## A target shear modulus among crystals of space group Cm that contain selenium

Which of the 10 crystals of space group Cm that contain selenium has a shear modulus of 22.52 GPa, within 0.60 GPa, is found by calculating candidates in turn with Stillinger-Weber in LAMMPS. Earlier calculations give the mean nearest-neighbour distance for each candidate, as listed below.

| candidate | mean nearest-neighbour distance (Å) |
|---|---|
| Zn3HgTeSe3 | 2.51 |
| ZnCd2Hg3Te3Se3 | 2.64 |
| Zn3CdTeSeS2 | 2.44 |
| Cd6TeSe2S3 | 2.57 |
| Cd3HgTeSe2S | 2.60 |
| Zn4TeSeS2 | 2.41 |
| Cd2Hg3Te4Se | 2.73 |
| ZnHg3Se2S2 | 2.48 |
| Zn3TeSeS | 2.43 |
| CdHg2Se3 | 2.63 |

In earlier results for crystals of space group Cm that contain selenium, the mean nearest-neighbour distance and the shear modulus mostly move in opposite directions: a larger mean nearest-neighbour distance, a lower shear modulus. This trend guides the search among the candidates.

First candidate: Zn3TeSeS, with 34.39 GPa. Too high, so a larger mean nearest-neighbour distance is chosen: CdHg2Se3, at 2.63 Å. Result: 22.53 GPa. This crystal meets the target 22.52 GPa within the tolerance, so it is the one sought. The search ends after two runs.